Here the goal is an elastic constant C12 of 163 GPa, to within 4 GPa, among 11 crystals of space group F-43m that contain tin. I did the calculations one by one with PBEsol in the unnamed code. From earlier calculations I already had the formation energy of each candidate:

| candidate | formation energy (eV/atom) |
|---|---|
| SiSn6O8 | -1.6146 |
| Mg4SiSnO8 | -2.5391 |
| Fe2NiSn | -0.0087 |
| LiAgAuSn | -0.3126 |
| Fe2PtSn | -0.0521 |
| LiInAuSn | -0.2382 |
| Fe2RuSn | 0.0519 |
| LiCdAuSn | -0.2947 |
| Cu2AgSn | 0.1133 |
| SnSiO4 | -2.0080 |
| Fe2CoSn | 0.0014 |

Earlier results for crystals of space group F-43m that contain tin suggest that the elastic constant C12 is mostly higher when the formation energy is higher. That guided my choice.

The first candidate is LiCdAuSn, and its elastic constant C12 comes out as 72 GPa.

To bring the value up, Fe2RuSn is chosen for its higher formation energy (0.0519 eV/atom). Result: 176 GPa.

The straight line through the last two points hits the target around a formation energy of 0.0086 eV/atom. Fe2CoSn is closest among the rest, with 0.0014 eV/atom, and gives 164 GPa.

This crystal is the one I was searching for.